Which shear strain between [11-20] and [1-100] gives Ru (hcp) the Fermi velocity we want?

At which shear strain between [11-20] and [1-100] does the Fermi velocity of Ru (hcp) reach 7.07 ×10⁵ m/s, within 0.01 ×10⁵ m/s? I answer this with r2SCAN calculations in the unnamed code. Keep in mind that the calculations cover just 0, +2.25, +4.5 and +6.75 %. Values in between were not computed.

My first run, at 0 %, gives 7.17 ×10⁵ m/s.

Too high on the first run, at a setting that cannot be pushed further: so the remaining candidates all lie on one side. The next run uses +2.25 % and gives 7.14 ×10⁵ m/s.

The linear estimate from the last two runs is about +7.5 %. I use +6.75 %, the nearest available setting, which gives 6.97 ×10⁵ m/s.

By a straight line through the two most recent points, the target lies at about +4.1 %. At +4.5 %, the closest setting I can use, I get 7.07 ×10⁵ m/s.

The result lies within the tolerance, so I am done after four runs.